The task is to find, among 10 crystals of space group Imma, one with a band gap of 2.26 eV within 0.10 eV. Candidates are calculated one after another using r2SCAN in the unnamed plane-wave code. The following table gives the mean nearest-neighbour distance for each candidate, as found in earlier calculations.

| candidate | mean nearest-neighbour distance (Å) |
|---|---|
| ZrTaW | 2.834 |
| Ca3SiO | 2.505 |
| Co2PtO4 | 1.993 |
| ScZnAlO4 | 1.956 |
| Ca3SiS | 2.773 |
| Cd2SnO4 | 2.113 |
| Ca3SiSe | 2.849 |
| InAg | 2.839 |
| LiPTeO6 | 1.793 |
| Ta2ZnCdO7 | 2.019 |

For crystals of space group Imma, previous calculations suggest that as the mean nearest-neighbour distance rises, the band gap tends to fall. We choose the next candidate on that basis.

Our first candidate, Cd2SnO4, gives 0.85 eV.

To bring the value up, we pick a crystal with a smaller mean nearest-neighbour distance: ScZnAlO4, at 1.956 Å. This gives 4.04 eV.

The last two results, joined by a straight line, point to a mean nearest-neighbour distance near 2.044 Å. We therefore try Ta2ZnCdO7 (2.019 Å), the nearest remaining candidate, and obtain 2.39 eV.

Over three runs, no crystal matched. Taking the results and the search rule together, the mean nearest-neighbour distance of the crystal sought ought to lie between 2.019 Å and 2.113 Å. No candidate left untried has a value in that range, so the search ends here. The best result was 2.39 eV, for Ta2ZnCdO7.